The task is to pick from 15 crystals that contain titanium the one whose mean nearest-neighbour distance comes within 0.0100 Å of 1.8626 Å. Calculations with rigid-ion Morse in LAMMPS are run for one candidate at a time.

Before any calculation, the mean atomic mass of all candidates is known. It is listed below.

| candidate | mean atomic mass (u) |
|---|---|
| TiGeO4 (Pnc2) | 31 |
| ZrTiO4 (Pmma) | 34 |
| ZrTiGe2O8 (P2) | 34 |
| Mg2TiSnO6 (R3) | 31 |
| TiSiSn2O8 (Cmm2) | 37 |
| Ti3SiO8 (Immm) | 25 |
| BaSr2Ti3O9 (P4/mmm) | 40 |
| TiO2 (C222_1) | 27 |
| Ti3SnO8 (R-3) | 33 |
| TiSi3O8 (P-4m2) | 22 |
| Sr3ZrTi2O9 (P-3m1) | 40 |
| TiNi2SnO6 (R3) | 38 |
| TiSn3O8 (Immm) | 44 |
| Li2TiO3 (Immm) | 18 |
| BaCa2Ti3O9 (Cmmm) | 34 |

To guide the choice, we use what earlier results for crystals that contain titanium show, namely that a higher mean atomic mass usually comes with a larger mean nearest-neighbour distance.

The first candidate is TiSn3O8, and its mean nearest-neighbour distance comes out as 2.0000 Å. We are above the target and therefore move to a lower mean atomic mass. For TiSiSn2O8, at 37 u, we find 1.9145 Å. A linear estimate from the last two points places the target at a mean atomic mass of roughly 33 u. We therefore take Ti3SnO8 (33 u), the nearest of those left, and obtain 1.9818 Å. The result for Ti3SnO8 moved away from the target, against the rule of thumb, so the mean atomic mass is not all that counts. We continue the search. Since the result is too high, we choose TiO2, whose mean atomic mass of 27 u is lower. The calculation gives 1.7830 Å. Since the result is too low, we choose TiGeO4, whose mean atomic mass of 31 u is higher. The calculation gives 1.8685 Å. This is the crystal we were looking for, and it took five runs to find it.